**Adjustment of pressure to obtain a prescribed lattice parameter b for Ga3In2As3P2 (Imm2)**

The pressure at which the lattice parameter b of Ga3In2As3P2 (Imm2) equals 4.045 Å within 0.004 Å is sought. Calculations are carried out with PBEsol in VASP. Runs are possible at the following settings only: 0, 1, 2 and 4 GPa.

A first calculation at 0 GPa yields 4.064 Å. Because pressure usually shortens the lattice parameters and the current value is too high, 2 GPa is chosen for the next run. It yields 4.026 Å. A straight line through the last two runs reaches the target at about 1.0 GPa. The nearest available setting, 1 GPa, is used next and gives 4.044 Å. With this result inside the tolerance, the search is complete after three runs.